The search concerned 13 crystals that contain cobalt. A formation energy of 0.1297 eV/atom, with a tolerance of 0.0300 eV/atom, was to be found, and the candidates were calculated one at a time at the PET-OMat-S level with UPET.

The table below gives the mean nearest-neighbour distance of each candidate, as obtained in earlier calculations.

```
candidate	structure	mean nearest-neighbour distance (Å)
Mn2CoPdSb2	R3m	2.5393
Co7Au2Sn3	P3m1	2.5548
Hf2CoNi2PtSi4	Cm	2.3939
Fe2CoNi3Pt2	Pmm2	2.5176
Fe5Co6NiPt2	P4mm	2.4550
Ga3Co	P4_2/mnm	2.3784
Hf2CoRu3Si4	C222	2.4474
CoRuSi2	P4mm	2.3409
CoSnPb	Ima2	2.7830
Co3PdSi8	C2/m	2.3218
Fe6Co5Ni	Cmmm	2.4566
MnFe3Co2	Cmmm	2.4468
MnCr3Co4Ge4	C2/m	2.4074
```

Since, for crystals that contain cobalt, a larger mean nearest-neighbour distance has mostly been accompanied by a higher formation energy in earlier results, candidates are chosen with this in view.

For CoRuSi2, calculated first, the result was -0.4344 eV/atom. A result below the target was obtained, so Co7Au2Sn3 was selected, having a larger mean nearest-neighbour distance of 2.5548 Å. The calculation gave 0.1347 eV/atom. This crystal is therefore the one that was sought, and the search is ended.